The question here is at which strain along [110] under uniaxial stress the transverse strain of Ba2ZrTiO6 (P4/mmm) reaches −0.37 %, within 0.05 %. It is answered with rigid-ion Morse calculations in LAMMPS 22 Jul 2025. Calculations for this entry are available only at -2, -1, +1 and +2 %.

Starting at −1 %, the calculation gives 0.26 %.

So far the result is too high. It is known that a crystal that is stretched in one direction usually shrinks across it, so +2 % is the natural next step, and it gives −0.50 %.

With the target bracketed by the runs at −1 % and +2 %, a setting in between, +1 %, is chosen, and it yields −0.25 %.

This search does not end in a match. The results for the neighbouring settings +1 % and +2 % lie on either side of the target of −0.37 %, each outside the tolerance. The nearer is +1 % at −0.25 %. By linear interpolation, the target corresponds to about +1.5 %.